### Using biaxial strain in the (110) plane to adjust the band gap of B4SbP3 (P-43m)

For B4SbP3 (P-43m), the band gap depends on the biaxial strain in the (110) plane. We look for the setting that gives 1.267 eV, within 0.020 eV, using GFN1-xTB in tblite 0.8.0. The choice is restricted. Runs are possible at 0, +1, +2 and +3 %, and not at values in between.

Our first run is at 0 %. It yields 1.570 eV. The first setting tried was the outermost one available. The value it produced was too high. Only one direction is left open. The next run uses +1 % and returns 1.495 eV. That step brought us closer but did not reach the target. We go on to +2 % and obtain 1.425 eV. Still short of the target, we push on in the same direction. At +3 % the value is 1.270 eV. This meets the target of 1.267 eV within the tolerance. The search took four runs.

Here are all the runs from this text, set out in order. The first row is the first run made.

```
strain (%)  band gap (eV)
0                   1.570
1                   1.495
2                   1.425
3                   1.270
```